The aim is to find the strain along [100] under uniaxial stress at which ZrS2 (Pca2_1) has a minimum direct gap of 2.222 eV, within 0.004 eV. Each run is an HSE06@PBE calculation in GPAW. The structures used here come from an earlier relaxation with PBEsol. The choice of setting is restricted to -1.5, -0.75, 0, +0.75 and +1.5 %.

A first calculation at 0 % yields 2.201 eV.

Since one run cannot show the direction, and the value is below the target, the next run is at +0.75 %. It yields 2.223 eV. This matches the target within tolerance. Two runs in total.